One of 12 crystals that contain silver is to be identified whose volume per atom comes to 18.39 Å³, within 0.60 Å³. The candidates are calculated in turn with SevenNet-l3i5 in SevenNet. The table below gives the known mean atomic mass of every candidate.

```
candidate,structure,mean atomic mass (u)
AgBi2,P6/mmm,175.28
InCuAg2Au,R3m,118.22
K2TiAgF6,Fm-3m,34.79
CuAg2Mo2,I4mm,94.24
Zn2GaAgS4,Pmn2_1,54.57
LiAg2As,Heusler,74.40
ZrAg2PbTe4,Cmm2,128.07
LiAgBi2O6,R3,62.88
BaAg2GeSe3S,Cm,86.83
TlAg2AsO4,I-42m,69.88
NaAgSe,P4/mmm,69.94
KAgH2O2,Amm2,30.16
```

Among crystals that contain silver, a higher mean atomic mass has mostly gone with a larger volume per atom in earlier results, and the choice is made accordingly.

Starting with CuAg2Mo2, one obtains 15.44 Å³. The result falls short of the target. The next candidate is therefore InCuAg2Au, whose mean atomic mass is higher at 118.22 u. Its result is 18.00 Å³. This is the crystal that was looked for, and the search stops here.